Target: a lattice parameter c of 5.824 Å ± 0.020 Å for ScInSeO2 (P2/m). Setting varied: pressure. Method: PBEsol, run in VASP 6.6.1. The accessible settings are limited to 0, 5, 10, 15 and 20 GPa.

A first run at 0 GPa yields 6.152 Å. 5 GPa is chosen next, because the value is too high and pressure usually shortens the lattice parameters. It gives 6.002 Å. A linear estimate from the last two runs gives about 10.9 GPa. The next run uses the nearest setting, 10 GPa, and gives 5.900 Å. By a straight line through the last two points, the target lies at about 13.7 GPa. 15 GPa is nearest and gives 5.825 Å. This lies within the tolerance of the target, so no further run is needed. Total: four runs.